Which of these 11 crystals of four elements has a density of 5.872 g/cm³, within 0.400 g/cm³? To find out, we calculate the density candidate by candidate, with PBEsol in the unnamed plane-wave code.

The table below lists the mean atomic mass of each candidate, which is already known.

```
candidate    structure  mean atomic mass (u)
Co3CuAg2Ir6         Pm                 134.1
GeSb2Te2Se2       Imm2                 104.2
LuYSi2O7            C2                  39.3
TiFeCoO5          Amm2                  30.3
InCdAgSe3           Cm                  95.3
Mg2ZnCdS4       P4/mmm                  44.3
BaSrRu2O6         Amm2                  52.3
ZnBe2CdSe4          Cm                  64.0
Be3CdSeS3          R3m                  39.3
KTiTlF6           P3m1                  45.0
HfWGeC             R3m                 111.7
```

Earlier results for crystals of four elements show that those with a higher mean atomic mass mostly have a higher density. We use this to guide the choice of candidates.

The calculation for ZnBe2CdSe4 comes first and gives 5.150 g/cm³.

This is too low, so we turn to a crystal with a higher mean atomic mass: InCdAgSe3, whose mean atomic mass is 95.3 u. It gives 5.732 g/cm³.

With this, the target of 5.872 g/cm³ is met, and the search among the crystals ends.